### Finding the biaxial strain in the (001) plane that gives HfTa2Nb2C5 (Cm) a chosen density

The question now is at which biaxial strain in the (001) plane the density of HfTa2Nb2C5 (Cm) reaches 11.535 g/cm³, to within 0.020 g/cm³. I answer it with PET-OMAD-S calculations in UPET. Runs are possible at -0.8, 0, +0.8 and +1.6 %, and at no other settings.

The first run, at +1.6 %, gives 11.418 g/cm³.

So far the result is too low, and I know that stretching a crystal usually lowers its density. That points me to 0 %. It gives 11.662 g/cm³.

The linear estimate from the last two runs is about +0.83 %. The nearest setting I can use is +0.8 %, and there I obtain 11.542 g/cm³.

That is within the tolerance, so I stop here.